# Selection of a crystal by formation energy from crystals that contain aluminium

This search looked for a crystal among 8 crystals that contain aluminium whose formation energy came to -0.989 eV/atom within 0.070 eV/atom, calculating each candidate in turn with PBE in VASP. The volume per atom of each candidate was known from earlier calculations and is listed in the table below.

| candidate | volume per atom (Å³) |
|---|---|
| Al5InAs6 (P31m) | 24.42 |
| AlBP2 (P-4m2) | 16.02 |
| Sc2AlGa3N6 (P2/m) | 10.22 |
| AlGa2As2P (Imm2) | 22.69 |
| Er4V4Al7 (I4/mmm) | 19.61 |
| Zn2Al2GaInO8 (C2/m) | 10.89 |
| Ta3Al2NiC (Fd-3m) | 14.11 |
| LiAlO2 (P4_12_12) | 10.73 |

For crystals that contain aluminium, earlier results showed that the formation energy was mostly higher where the volume per atom was larger. The search made use of this. First, Zn2Al2GaInO8 was calculated, giving -2.093 eV/atom. Since the value was below the target, the search moved to a larger volume per atom with AlBP2, at 16.02 Å³, which gave -0.265 eV/atom. A linear estimate through the last two results suggested a volume per atom near 13.99 Å³. The nearest remaining candidate, Ta3Al2NiC at 14.11 Å³, yielded -0.587 eV/atom. The search was stopped at this point. Judged by the results and by the rule behind the search, the crystal sought should have had a volume per atom from 10.89 Å³ to 14.11 Å³. None of the untried candidates lay within these bounds. The closest value recorded, -0.587 eV/atom, belonged to Ta3Al2NiC.